# Tuning the energy above the bulk of WSeS (R3m) through the number of layers

At which number of layers does the energy above the bulk of WSeS (R3m) reach 0.63 J/m², within 0.01 J/m²? We answer this with PBE+D3(BJ) calculations in VASP. We can run calculations at 1, 2, 3 and 5 layers, and at no other settings.

A first calculation at 3 layers yields 0.65 J/m². The value is above the target. One run alone cannot tell us the direction, so we try 1 layer next and obtain 0.59 J/m². With the target bracketed by 1 layer and 3 layers, a run at 2 layers is the natural next step, and it gives 0.63 J/m². This is close enough to the target of 0.63 J/m², within the tolerance, and the search ends after three runs.